Here I looked for the biaxial strain in the (0001) plane that gives Al4TeSeS2 (P3m1) a volume per atom of 24.808 Å³, allowing a deviation of 0.030 Å³. All runs used r2SCAN+D3(BJ) in VASP. One thing to be aware of is that the setting cannot be varied freely. Runs are possible at 0, +0.5, +1 and +1.5 % and at no other values.

At 0 %, the starting point, the result is 24.655 Å³. The current result is too low, and stretching a crystal usually gives it more volume. Putting those two together, the next setting to try was +1 %. It gave 24.999 Å³. Drawing a straight line through the last two results puts the target at roughly +0.44 %. The closest setting I could use is +0.5 %, and it gives 24.827 Å³. That is within the tolerance, so the search stops here.